## Which of the crystals that contain phosphorus has the wanted minimum optical phonon frequency?

Our aim was to find a candidate among 11 crystals that contain phosphorus with a minimum optical phonon frequency within 4 cm⁻¹ of 149 cm⁻¹. The calculations were done one crystal at a time in Quantum ESPRESSO 7.5 with PBE.

The table below lists the mean nearest-neighbour distance of each candidate, taken from earlier calculations.

```
candidate          mean nearest-neighbour distance (Å)
Ga4PN3 (P-43m)                                    2.06
AlGa2As2P (P3m1)                                  2.43
Al2InP3 (P3m1)                                    2.41
BeCdSi2P4 (I-4)                                   2.27
GaInAsP (P3m1)                                    2.46
Sc2BeP2S (P-6m2)                                  2.31
RbPb2PBr2 (P-6m2)                                 3.19
Na3P (Fm-3m)                                      3.03
Al2InAsP2 (P3m1)                                  2.45
Al4GaP5 (I-4m2)                                   2.38
Al2B3PN4 (Imm2)                                   1.76
```

For crystals that contain phosphorus, a larger mean nearest-neighbour distance usually goes along with a lower minimum optical phonon frequency, based on earlier results. This helped us choose the next candidate. We started with BeCdSi2P4, which gives 103 cm⁻¹. Since this is too low, the next candidate should have a smaller mean nearest-neighbour distance. We chose Ga4PN3 (2.06 Å) and got 148 cm⁻¹. Since this is within the tolerance of the target, we can stop here.